# The strain along [001] under uniaxial stress that gives CdZnS2 (Cm) a chosen volume per atom

The target is a volume per atom of 21.70 Å³ for CdZnS2 (Cm), with a tolerance of 0.01 Å³. The setting varied is the strain along [001] under uniaxial stress. Each run uses PBEsol in GPAW 26.7.0. Runs were possible only at the settings -0.5, 0, +0.5 and +1 %.

The first run, at 0 %, gives 21.74 Å³. The value obtained so far is too high. Since stretching a crystal usually gives it more volume, the search moves to −0.5 %. This run gives 21.70 Å³. This value meets the target of 21.70 Å³ within the tolerance. The search is complete.